I wanted one of 10 crystals that contain oxygen with an elastic constant C11 of 156 GPa, within 9 GPa. The candidates were calculated one by one with MACE-MPA-0 in MACE. The table below lists the formation energy of each candidate, as known from earlier calculations.

```json
[
  {"candidate": "Zr2GeO6", "structure": "P-3m1", "formation energy (eV/atom)": -2.698},
  {"candidate": "Ca2InAuO4", "structure": "P4/mmm", "formation energy (eV/atom)": -1.747},
  {"candidate": "La3InO", "structure": "Pm-3m", "formation energy (eV/atom)": -1.498},
  {"candidate": "In5CuO8", "structure": "F-43m", "formation energy (eV/atom)": -1.511},
  {"candidate": "KYSn2O6", "structure": "P4/mmm", "formation energy (eV/atom)": -2.174},
  {"candidate": "TiRuO4", "structure": "I4_1md", "formation energy (eV/atom)": -2.111},
  {"candidate": "HfTiSiGeO8", "structure": "I-4m2", "formation energy (eV/atom)": -2.832},
  {"candidate": "HfRuPb2O6", "structure": "Fm-3m", "formation energy (eV/atom)": -1.912},
  {"candidate": "Zr4HfO10", "structure": "I4/m", "formation energy (eV/atom)": -3.494},
  {"candidate": "ScTaO4", "structure": "I-4m2", "formation energy (eV/atom)": -3.368}
]
```

What helps here is that, in earlier results for crystals that contain oxygen, a higher formation energy has mostly come with a lower elastic constant C11. So the formation energy can guide which one to check.

1. First up: HfTiSiGeO8, with an elastic constant C11 of 292 GPa.
2. That's too high, so next is a crystal with a higher formation energy: HfRuPb2O6, at -1.912 eV/atom. It gives 278 GPa.
3. Since the result is above the target, I picked a crystal with a higher formation energy, La3InO with -1.498 eV/atom, and got 121 GPa.
4. Going by a straight line through the last two results, the target sits at roughly -1.590 eV/atom in formation energy. Next is In5CuO8 (-1.511 eV/atom), the closest match left, at 153 GPa.

It's within the tolerance, so this is the one. Total: four runs.